Here we look for a crystal with a volume per atom of 18.106 Å³, within 0.600 Å³, among 11 crystals that contain indium. One candidate at a time is calculated with PBE using VASP. The mean atomic mass of each candidate is already known, as listed in the table below.

```
candidate     structure  mean atomic mass (u)
Al4GaInN6            Cm                    31
AlIn3As3P          Amm2                    78
InCu7O4            R-3m                    52
InFeCo2          P4/mmm                    72
Ga5In2As7           R3m                    79
GaInP2              R3m                    62
Al3GaIn2N6           Cm                    39
InCuGe2O6            R3                    42
Zr2In3Fe3Sn    P6_3/mcm                    90
GdLuIn2         Heusler                   140
Nd2Tm3In4Co2       Pbam                   125
```

For crystals that contain indium, earlier results show a common pattern: when the mean atomic mass is higher, the volume per atom is mostly larger as well. Let's use that to pick candidates.

Starting with InCuGe2O6, the calculation yields 11.269 Å³. Because the result is too low, we choose AlIn3As3P, whose mean atomic mass of 78 u is higher. Its result is 27.173 Å³. That is too high, so next is a crystal with a lower mean atomic mass: InCu7O4, at 52 u. It gives 14.554 Å³. Using a straight line through the two latest results, the estimate is a mean atomic mass of about 59 u. Of the candidates left, GaInP2 (62 u) is closest, and its result is 23.625 Å³. After four runs, it is time to take stock. The rule behind the search, together with the results we have, places the wanted mean atomic mass between 52 u and 62 u. No candidate that is still untried lies in that range. Of everything computed, InCu7O4 came nearest, at 14.554 Å³.